This section describes a search for the share of Mg replaced by Zn at which the calculated lattice parameter a of Mg2TeS (P3m1) equals 4.210 Å within 0.010 Å. All runs used vdW-DF-C09 as implemented in SIESTA. Runs are available at 0, 33.3, 66.7, 83.3 and 100 % and at no other settings.

The first run, at 83.3 %, gives 4.065 Å.

Since the first value is below the target and its dependence on the setting is not yet known, a second run at 33.3 % was made. The result is 4.210 Å. This meets the target within the tolerance, and the search is therefore complete.